One candidate at a time, PBE0 calculations in VASP give the band gap of 12 crystals that contain tellurium, until one reaches 1.54 eV within 0.07 eV.

The mean atomic mass of each candidate is already known and listed below.

| candidate | structure | mean atomic mass (u) |
|---|---|---|
| Cu2HgGeTe4 | I-42m | 113.84 |
| Pb4TeSe3 | Cmmm | 149.16 |
| LiAlCd2Te4 | I-42m | 96.14 |
| AlAuTe2 | I-42d | 119.79 |
| CdTe | P6_422 | 120.00 |
| AlCuTe2 | I-42d | 86.43 |
| ZnTe | P6_422 | 96.49 |
| NaAlCd2Te4 | I-42m | 98.15 |
| MgSnPbTe3 | P3m1 | 122.17 |
| Cu2HgSnTe4 | I-42m | 119.60 |
| AlCd2CuTe4 | I-42m | 103.22 |
| AlCd2AuTe4 | I-42m | 119.90 |

Earlier results for crystals that contain tellurium show that those with a higher mean atomic mass mostly have a smaller band gap. This guides the choice among the candidates. The first candidate is AlCd2AuTe4, with a band gap of 1.87 eV. To lower the result, we choose CdTe, whose mean atomic mass of 120.00 u is higher. The calculation gives 1.51 eV. CdTe meets the target with 1.51 eV, after two runs.